Question: which of 11 crystals that contain hafnium has a formation energy of −1.25 eV/atom, within 0.10 eV/atom? The formation energy is calculated for one candidate at a time with PBEsol in VASP.

From earlier calculations, the mean nearest-neighbour distance of each candidate is:

<table>
<tr><th>candidate</th><th>structure</th><th>mean nearest-neighbour distance (Å)</th></tr>
<tr><td>Sr3HfGeO7</td><td>I4mm</td><td>2.095</td></tr>
<tr><td>SrHfO3</td><td>P4mm</td><td>2.185</td></tr>
<tr><td>Hf2Al2O7</td><td>C2/m</td><td>1.814</td></tr>
<tr><td>ZrHfW4</td><td>F-43m</td><td>2.828</td></tr>
<tr><td>HfSi2Ge3</td><td>P3m1</td><td>2.443</td></tr>
<tr><td>HfTiTa2Si8</td><td>P2</td><td>2.554</td></tr>
<tr><td>HfSnO3</td><td>I4/m</td><td>1.989</td></tr>
<tr><td>Hf2SiGeO8</td><td>P2/c</td><td>1.757</td></tr>
<tr><td>Zr2HfSiC4</td><td>P3m1</td><td>2.065</td></tr>
<tr><td>HfTaC</td><td>P3m1</td><td>2.209</td></tr>
<tr><td>HfFeB</td><td>P-62m</td><td>2.303</td></tr>
</table>

As earlier results for crystals that contain hafnium show, a larger mean nearest-neighbour distance usually means a higher formation energy. Candidates are chosen with this in mind.

A first calculation for Zr2HfSiC4 returns −0.15 eV/atom.

That is too high, so a crystal with a smaller mean nearest-neighbour distance is next: Hf2Al2O7, with a mean nearest-neighbour distance of 1.814 Å. It gives −3.17 eV/atom.

Drawing a straight line through the last two points places the target near a mean nearest-neighbour distance of 1.974 Å. HfSnO3 (1.989 Å) is nearest among those left and gives −2.58 eV/atom.

After three runs, the search ends without a candidate. The guiding rule and the data collected place the required mean nearest-neighbour distance between 1.989 Å and 2.065 Å, and no remaining untried candidate lies there. Closest result: Zr2HfSiC4, with −0.15 eV/atom.